**Crystals of space group C222: locating a crystal with a prescribed minimum direct gap**

We searched 11 crystals of space group C222 for a crystal whose minimum direct gap equals 8.3 eV to within 0.2 eV, calculating one candidate at a time with mBJ in VASP 6.6.1. Before the properties were calculated, each structure had been relaxed at the PBE level.

The table below lists the mean atomic mass, known in advance for each candidate.

```
candidate  mean atomic mass (u)
In6P5N                    71.48
Si2CO6                    18.24
SnC2O6                    26.53
HfSi2O6                   36.74
Sn2CO6                    38.38
Ga6P5N                    48.93
TiSi2O6                   22.23
ZrSi2O6                   27.04
Ti2SnO6                   34.49
Ge2CO6                    28.14
Al6P5N                    27.56
```

Earlier results for crystals of space group C222 had shown a tendency for those with a higher mean atomic mass to have a smaller minimum direct gap, and the search made use of this. A first calculation for HfSi2O6 yielded a minimum direct gap of 7.8 eV. Since the value fell short of the target, the next candidate had a lower mean atomic mass. This was Ti2SnO6 (34.49 u), which gave 4.6 eV. The result of Ti2SnO6 did not follow the expected trend and moved away from the target. This indicated that the mean atomic mass did not account for everything, and the search proceeded. The next candidate, Si2CO6, was chosen for its lower mean atomic mass of 18.24 u, because the previous value was too low. It gave 8.3 eV. This crystal was therefore the one sought, and the search ended.